### The maximum zone-centre phonon frequency without LO shift across crystals of four elements: finding a match to a target

Among 13 crystals of four elements, we look for one with a maximum zone-centre phonon frequency without LO shift of 642.7 cm⁻¹, within 20.0 cm⁻¹. Each candidate is calculated in turn, using PET-OMat-S in UPET 0.3.1.

The mean nearest-neighbour distance of each candidate is known from earlier calculations and is listed below.

```
candidate            mean nearest-neighbour distance (Å)
HfTaVC2 (R3m)                                      2.162
Al4CoNiRh2 (P4/mmm)                                2.542
TiCo6Si3Ge3 (P-6m2)                                2.380
FeAgC2O6 (R-3)                                     1.494
Ca2AlCd2As (P-6)                                   2.923
AlGaNi4Re2 (C2/m)                                  2.564
KSrAl2Au2 (Cm)                                     2.815
IrMoSiGe (Pmm2)                                    2.612
Ti2InCN2 (Cm)                                      2.139
Ti2CdSiO6 (P-3m1)                                  1.966
NaSr2SiI (P4mm)                                    3.067
Mn2NiPdSb2 (R3m)                                   2.583
TaWMoP3 (R3)                                       2.481
```

In earlier results for crystals of four elements, candidates with a larger mean nearest-neighbour distance have mostly had a lower maximum zone-centre phonon frequency without LO shift, which points the search in a useful direction.

The search begins with Ca2AlCd2As, which gives 260.6 cm⁻¹. Since this falls short, we choose a candidate with a smaller mean nearest-neighbour distance, namely TiCo6Si3Ge3 (2.380 Å). Its result is 464.4 cm⁻¹. From a straight line through the last two results, the target should lie at a mean nearest-neighbour distance of about 1.905 Å. Among the remaining crystals, Ti2CdSiO6 is closest with 1.966 Å. Its result is 744.7 cm⁻¹. A linear estimate based on the last two results suggests a mean nearest-neighbour distance of about 2.117 Å. We therefore calculate Ti2InCN2, whose mean nearest-neighbour distance of 2.139 Å is the nearest remaining, and find 652.6 cm⁻¹. Since the result lies within the tolerance, this is the crystal sought and no further candidates need checking.